### Which of the crystals that contain niobium reaches the wanted Debye temperature?

Which of 9 crystals that contain niobium has a Debye temperature of 654.32 K, within 10.00 K? We calculate the Debye temperature one candidate at a time with PET-OMat-S in UPET.

We already know the mean atomic mass of all candidates, as the following table shows.

```
candidate,mean atomic mass (u)
Ti3Ta2NbC6 (C2/m),56
TiNb2Mo3 (P4/mmm),87
TaNb2B2 (P4/mbm),78
Nb2Mo3 (R-3m),95
Ta3NbN4 (Imm2),86
Zr2NbCN2 (P-3m1),53
NbW7C8 (Fm-3m),92
HfNb6N7 (R-3m),60
Nb2MnGe (Ama2),78
```

Earlier results for crystals that contain niobium show that those with a higher mean atomic mass mostly have a lower Debye temperature, and this guides the choice. First we calculate Nb2MnGe and obtain 397.60 K. The last value lies below the target, so the next candidate needs a lower mean atomic mass. We choose Zr2NbCN2 (53 u), which gives 654.01 K. This crystal meets the criterion, and the search closes.